# Screening crystals that contain germanium for formation energy

Which of 12 crystals that contain germanium has a formation energy of -1.73 eV/atom, within 0.10 eV/atom? Candidates are calculated one after another with MACE-MPA-0 in MACE 0.3.16.

Each candidate's volume per atom, taken from earlier calculations, is shown in the following table.

| candidate | structure | volume per atom (Å³) |
|---|---|---|
| VW2SiGe5 | Cm | 14.9 |
| Co5Ru2Si2Ge2 | P3m1 | 12.8 |
| Mg2Zn2SiGeO8 | Cm | 11.3 |
| ZnGeSnO4 | Pmma | 13.5 |
| CdCu2GeS4 | Ama2 | 20.7 |
| Si3Ge5 | P-43m | 22.0 |
| Mg4SiGeO8 | P3m1 | 11.1 |
| GeO2 | Pbcn | 9.6 |
| Zn2Cd3GeO6 | P3m1 | 14.9 |
| CoNiPd2Si2Ge2 | Pm | 14.1 |
| SiGe3N4O2 | P1 | 13.7 |
| Zr6TiGeO16 | C2 | 11.5 |

The choice is guided by earlier results for crystals that contain germanium: those with a larger volume per atom mostly have a higher formation energy.

CoNiPd2Si2Ge2 comes first. Its formation energy is -0.38 eV/atom.

Since the result exceeds the target, GeO2 follows, its volume per atom being smaller at 9.6 Å³. The result is -1.75 eV/atom.

With this result, the crystal sought has been found, and the search stops after two runs.